## Finding the biaxial strain in the (0001) plane that gives MnNiAs2 (P-3m1) a target Fermi velocity

The task is to find the biaxial strain in the (0001) plane at which MnNiAs2 (P-3m1) has a Fermi velocity of 4.832 ×10⁵ m/s, to within 0.009 ×10⁵ m/s. The calculations use PBE in Quantum ESPRESSO. Our choice is restricted to -3.6, -2.4, -1.2 and 0 %, because these are the only settings at which a run can be done.

The first run, at 0 %, gives 4.691 ×10⁵ m/s. The first run used a setting at one end of the range, and its value came out too low. That leaves only settings on one side, so the next run uses −2.4 %, which gives 4.834 ×10⁵ m/s. This matches the target of 4.832 ×10⁵ m/s within the tolerance, so the search stops after two runs.